For VAsBr (single layer), runs with PBEsol in GPAW search for the biaxial strain in its plane that brings the mean nearest-neighbour distance to 2.511 Å, within 0.001 Å. Sampling is restricted to 0, +1, +2 and +3 %, with nothing in between.

A first calculation at 0 % returns 2.495 Å. It is known that stretching a crystal usually moves its atoms apart. With the current value too low, that points to +2 %, and the run there gives 2.505 Å.

By a linear estimate, the target lies at about +3.2 %. Running at the nearest setting, +3 %, yields 2.511 Å. The target of 2.511 Å is met within the tolerance, and the search is complete after three runs.